# Selecting among crystals of three elements by minimum direct gap

Using PBE+D3(BJ) in SIESTA 5.4.2, we calculate the minimum direct gap of 12 crystals of three elements one by one until a value of 0.96 eV, within 0.07 eV, is found. Structural relaxation had been carried out with PBEsol before the present calculations. For each candidate, the mean atomic mass is available in advance, as listed below.

```
candidate         mean atomic mass (u)
MgCdSe2 (P3m1)                   73.66
Al5Sb4As (R3m)                   69.69
MgCdTe2 (P3m1)                   97.98
Zn5Se2S3 (R3m)                   58.10
In2AsP (Pmm2)                    83.88
Mg2SiS4 (spinel)                 29.28
Si3Ge3N8 (R-3m)                  29.59
BaSeS3 (P2_1/m)                  62.50
Cd3SeS2 (P3m1)                   80.05
ZnGa2S4 (I-42m)                  47.58
La2S2O (Pnma)                    71.59
MgCdS2 (P3m1)                    50.21
```

Earlier results for crystals of three elements show that those with a higher mean atomic mass mostly have a smaller minimum direct gap. This guides the choice of candidates.

Si3Ge3N8 is calculated first and gives a minimum direct gap of 2.77 eV.

The value is too high. We therefore turn to Cd3SeS2, whose mean atomic mass is higher at 80.05 u, and obtain 1.01 eV.

With a result matching 0.96 eV, this crystal is the one sought, identified after two runs.